Finding the pressure that gives YGe2SbTe5 (P3m1) a chosen minimum direct gap

This section searches for the pressure that gives YGe2SbTe5 (P3m1) a minimum direct gap of 0.707 eV, within 0.020 eV, using GLLB-SC in GPAW 26.7.0. All structures were first relaxed with rev-vdW-DF2 and then used as they were. The available settings are 0, 1, 2 and 4 GPa. Calculations at any other setting cannot be requested.

At 0 GPa, the first calculation gives 0.891 eV.

The first run used the setting at one end of the available range, and its result was too high. That leaves only the settings on one side, so the workflow moves on to 2 GPa, which gives 0.700 eV. That is close enough to 0.707 eV to fall within the tolerance, and the search stops after two runs.